Sought is the one among 8 crystals that contain sodium whose formation energy equals -2.8626 eV/atom within 0.1000 eV/atom. Each candidate is calculated in turn with BEEF-vdW using VASP. The table below lists the volume per atom of each candidate, taken from earlier calculations.

```
candidate,structure,volume per atom (Å³)
NaBeAs,P6_3/mmc,19.156
NaBeSb,P6_3/mmc,23.591
NaBeBi,P6_3/mmc,25.533
NaBeP,P6_3/mmc,17.226
BaNaTi2O6,P4/mmm,12.580
BaNaNb2O6,P4/mmm,13.401
BaNaZr2O6,P4/mmm,14.947
BaNaTa2O6,P4/mmm,13.409
```

Since earlier results for crystals that contain sodium show a higher formation energy mostly where the volume per atom is larger, the candidates are chosen with this in mind. First comes NaBeBi, whose formation energy comes out as 0.0511 eV/atom. Too high. Moving to a smaller volume per atom, the next choice is BaNaTa2O6 (13.409 Å³), which yields -2.8225 eV/atom. That is close enough to -2.8626 eV/atom, so the search stops after two runs.